# The density across crystals with the fluorite structure: finding a match

Here the question is which crystal among 10 crystals with the fluorite structure reaches a density of 7.840 g/cm³, within 0.200 g/cm³. We calculate the density candidate by candidate with PBEsol in Quantum ESPRESSO.

For each candidate we already know the mean atomic mass, as listed below.

| candidate | mean atomic mass (u) |
|---|---|
| CrO2 | 28.00 |
| ZnGa2 | 68.28 |
| TiSi2 | 34.68 |
| BeF2 | 15.67 |
| SiPb2 | 147.49 |
| SrF2 | 41.87 |
| NiMo2 | 83.53 |
| NiW2 | 142.12 |
| VF2 | 29.65 |
| TiAl2 | 33.94 |

We can guide the search with a trend seen in earlier results for crystals with the fluorite structure: where the mean atomic mass is higher, the density is mostly higher as well. We begin the search with TiSi2, obtaining a density of 3.409 g/cm³. The result lies below the target. Following the rule of thumb, we pick a crystal whose mean atomic mass is higher, namely NiMo2 (83.53 u), and obtain 9.070 g/cm³. A straight line through the last two results puts the target at a mean atomic mass of about 72.92 u. Of the candidates left, ZnGa2 is closest, at 68.28 u. It gives 6.389 g/cm³. No untried candidate has a mean atomic mass between 68.28 u and 83.53 u, which is the range that the results so far and the guiding rule point to for the crystal we are after. The search for a crystal meeting the target of 7.840 g/cm³ therefore finishes after three runs without a match, and the best result remains that of NiMo2, at 9.070 g/cm³.